This search looks for the strain along [001] under uniaxial stress that brings the density of ZnSiN2 (Pna2_1) to 4.990 g/cm³, with a tolerance of 0.004 g/cm³, using PET-MAD-S 1.6 calculations run in UPET. The available settings for this search are -3, -2, -1 and 0 %, so the answer has to be taken from these alone.

Starting at 0 %, we obtain 4.906 g/cm³. With the value too low, the choice of the next setting follows from the fact that stretching a crystal usually lowers its density. Accordingly, -1 % is tried next, and it yields 4.936 g/cm³. A straight line through the last two runs reaches the target at about -2.8 %. The nearest available setting is -3 %, which gives 4.993 g/cm³. This lies within the tolerance, which completes the search.

For reference, every run from the preceding steps is collected here in chronological order.

\begin{tabular}{lr}
\hline
strain (\%) & density (g/cm³) \\
\hline
0 & 4.906 \\
-1 & 4.936 \\
-3 & 4.993 \\
\hline
\end{tabular}